## SnO2 (rutile): reaching a set band gap by adjusting share of Sn replaced by Ge

The aim of this search is the share of Sn replaced by Ge that brings the band gap of SnO2 (rutile) to 0.96 eV within 0.03 eV. All runs use PBEsol+D3(BJ) in SIESTA. The crystal structures used here had already been relaxed with PBEsol before I ran these calculations. I have set up calculations at 0, 25, 50, 75 and 100 % only. Settings between these values are not possible.

At 25 % I get 0.68 eV. This is too low. One run does not tell me which direction to go, so I made a second run at 0 %, which gives 0.67 eV. The last step went the wrong way. The next run, at 50 % on the opposite side, gives 0.82 eV. Fitting a line to the last two runs puts the target at about 97 %, so I went to 100 % as the nearest setting. It gives 1.34 eV. On a linear estimate through the last two runs, the target lies at about 63 %. I used 75 %, the nearest available, and obtained 0.97 eV. Since this is within the tolerance, no further runs were needed.